## Adjusting pressure to reach a set density for S (R-3)

Objective: a density of 2.235 g/cm³ ± 0.020 g/cm³ for S (R-3), reached by adjusting the pressure. Method: HSE06+D3, run in VASP. Calculations are restricted to the settings 0, 0.5, 1 and 2 GPa.

A first run at 0 GPa gives a value of 2.045 g/cm³. The result so far is too low, and pressure raises the density. On that basis the search continues with 0.5 GPa, which returns 2.188 g/cm³. The last step went the right way but not far enough. The next run, at 2 GPa, gives 2.456 g/cm³. Since the target falls between the values at 0.5 GPa and 2 GPa, 1 GPa is run next. Result: 2.294 g/cm³. Neither 0.5 GPa nor 1 GPa gives a result within tolerance, although the target of 2.235 g/cm³ lies between them and no setting exists in between. The better of the two is 0.5 GPa, at 2.188 g/cm³. A linear estimate places the target at approximately 0.72 GPa.